We ask which of 9 crystals that contain sulfur has a band gap of 1.85 eV, within 0.07 eV, and calculate the band gap one candidate at a time with r2SCAN in the unnamed code. Previous calculations supply the formation energy for each candidate, listed here.

```
candidate	structure	formation energy (eV/atom)
GaTlCu2S4	I-42m	-0.53
HgGeTeS	P4/mmm	0.02
Cu2Pt2TeS3	I4/mmm	-0.05
ZnCd3S4	I-42m	-0.86
GaInS2	P4/mmm	-0.49
MgCdTeS	Cm	-1.02
AlCuS2	I-42d	-0.99
CaCu2S2	P-3m1	-1.12
Hg4TeS3	P-43m	-0.20
```

Among crystals that contain sulfur, a higher formation energy mostly goes with a smaller band gap, according to earlier results. The search uses this to pick the next candidate.

HgGeTeS comes first and gives 0.00 eV. The result falls short of the target. We therefore pick ZnCd3S4, whose formation energy is lower at -0.86 eV/atom, and obtain 1.73 eV. A linear estimate from the last two results suggests a formation energy of about -0.92 eV/atom. Among those left, AlCuS2 is closest with -0.99 eV/atom. Its result is 2.28 eV. The screening stops at this point. For the target of 1.85 eV, the results so far and the guiding rule call for a formation energy between -0.99 eV/atom and -0.86 eV/atom. None of the candidates still untried lies in that interval. Of the crystals computed, ZnCd3S4 comes closest, with 1.73 eV.